**Which of the crystals of space group C222 has the wanted formation energy**

A formation energy of −1.401 eV/atom, within 0.090 eV/atom, is sought among 12 crystals of space group C222. The formation energy of each candidate is obtained separately from an r2SCAN calculation in VASP 6.6.1.

Values of the mean nearest-neighbour distance from earlier calculations are available for all candidates and are shown below.

```
candidate     mean nearest-neighbour distance (Å)
Si11Ge                                      2.495
Ti2NbAl6                                    2.709
In4Cu2AsPSe4                                2.498
TiGe2O6                                     1.757
ZrHf2GeO8                                   1.974
AlGa5Sb6                                    2.658
Cd3HgAs8                                    2.536
Al4Cu2AsPSe4                                2.396
HfV2Si6                                     2.508
Sr3CaSi8                                    2.600
Ge2SnO6                                     1.753
Ga4Cu2AsPSe4                                2.388
```

For crystals of space group C222, earlier calculations indicate that where the mean nearest-neighbour distance is larger, the formation energy is mostly higher as well. This trend steers the search.

The first candidate is HfV2Si6, with a calculated formation energy of −0.405 eV/atom. That is too high, so a crystal with a smaller mean nearest-neighbour distance is chosen next: Ga4Cu2AsPSe4, whose mean nearest-neighbour distance is 2.388 Å. It gives −0.537 eV/atom. To bring the result down, a crystal with a smaller mean nearest-neighbour distance is needed, and ZrHf2GeO8, with a mean nearest-neighbour distance of 1.974 Å, gives −3.286 eV/atom. The search ends here without a match. Taken together, the results so far and the rule that guided the search place the mean nearest-neighbour distance of the wanted crystal between 1.974 Å and 2.388 Å, yet none of the untried candidates falls in that range. The closest value found was that of Ga4Cu2AsPSe4, at −0.537 eV/atom.